The task was to find which of 13 crystals that contain gallium had a maximum zone-centre phonon frequency without LO shift of 728 cm⁻¹, within 20 cm⁻¹. The maximum zone-centre phonon frequency without LO shift was calculated with MACE-MPA-0+D3(BJ) in MACE 0.3.16 for one candidate at a time.

The mean atomic mass of each candidate was already known and is listed below.

```
candidate   structure  mean atomic mass (u)
BaLaGaO4         I4mm                 58.57
AlGaO3             Cm                 28.94
LaGaB2O6           R3                 32.62
Ga2Ge4O11         P-1                 35.64
Al2Ga6P7N          Pm                 43.95
Al2GaInSe6      P-6m2                 71.23
Al3GaSe6           R3                 62.45
Y2Al3GaN6          Cm                 34.38
AlGa3In2N6         Cm                 45.82
ScAl2GaN4        P4mm                 28.08
Al2GaInSe6         R3                 71.23
Ba2Sc3GaO8         P3                 43.37
Al4GaSb4P         R3m                 69.57
```

The choice of the next candidate followed earlier results for crystals that contain gallium, in which a higher mean atomic mass was mostly accompanied by a lower maximum zone-centre phonon frequency without LO shift. The calculation for the first candidate, LaGaB2O6, gave 1225 cm⁻¹. The result was above the target, and we moved to a higher mean atomic mass with Al3GaSe6 (62.45 u), which gave 313 cm⁻¹. A linear estimate from the last two results placed the target near a mean atomic mass of 48.88 u. The closest remaining candidate was AlGa3In2N6 (45.82 u), which gave 705 cm⁻¹. The last two results, joined by a straight line, suggested a mean atomic mass of about 44.84 u. The next run was therefore for Al2Ga6P7N, at 43.95 u, and gave 486 cm⁻¹. With Al2Ga6P7N, the result moved away from the target although the rule of thumb suggested otherwise, so the mean atomic mass was not the only factor at work. The search continued. Because the last result was too low, Y2Al3GaN6, with a lower mean atomic mass of 34.38 u, was calculated next and gave 718 cm⁻¹. With this result close enough to 728 cm⁻¹, the search among the crystals was complete.